Goal: a minimum direct gap of 1.1 eV, to within 0.1 eV. The candidates are 8 crystals with the cubic perovskite structure. PBE calculations in FLEUR are run for one at a time. Each crystal structure was first relaxed with PBEsol, then used in these calculations. Each candidate comes with a known mean atomic mass:

```
candidate  mean atomic mass (u)
NaZnF3                     29.1
BaLiH3                     29.5
TiGeO3                     33.7
SrZrO3                     45.4
RbZnF3                     41.6
LiZnF3                     25.9
KZnF3                      32.3
TlPbI3                    158.5
```

Earlier results for crystals with the cubic perovskite structure show a trend. Those with a higher mean atomic mass mostly have a smaller minimum direct gap. This guides the choice.

The search begins with KZnF3. It gives 5.7 eV. Too high. We move to a higher mean atomic mass and pick TlPbI3 (158.5 u). The result is 1.1 eV. The result matches 1.1 eV within the tolerance. The search among the crystals stops here.